## CdZnS2 (P6_3mc): setting the strain normal to the plane by way of the biaxial strain in the (10-10) plane

Here the task is to find which biaxial strain in the (10-10) plane gives CdZnS2 (P6_3mc) a strain normal to the plane of 1.5 %, within 0.1 %, and Stillinger-Weber calculations in LAMMPS 22 Jul 2025 do the work. Keep in mind, though, that runs are possible at -2, -1, +1 and +2 % and nowhere in between.

First we try +2 %. That gives -1.4 %. What we have so far is too low. Physics helps here: a crystal that is stretched in a plane usually gets thinner across it. Following that, the next setting is -1 %, and it gives 0.7 %. Drawing a straight line through the last two points puts the target near -2.1 %, so we go to -2 %, the closest available setting, and get 1.5 %. So we have hit the target of 1.5 % within the tolerance, and it took three runs in total.